At which strain along [100] under uniaxial stress does the transverse strain of ScInN2 (Pna2_1) reach -0.498 %, within 0.090 %? Calculations with PET-OMAD-S in UPET 0.3.1 should answer this. The available settings are -2.4, -1.2, +1.2 and +2.4 %, and no others.

The search begins at -1.2 %, with a result of 0.440 %. So far the result is too high. We know that a crystal that is stretched in one direction usually shrinks across it. That points to +2.4 %, which gives -0.990 %. Drawing a straight line through the last two results gives roughly +1.2 %. The nearest setting we can use is +1.2 %, and it gives -0.501 %. That is within the tolerance, so the search stops here.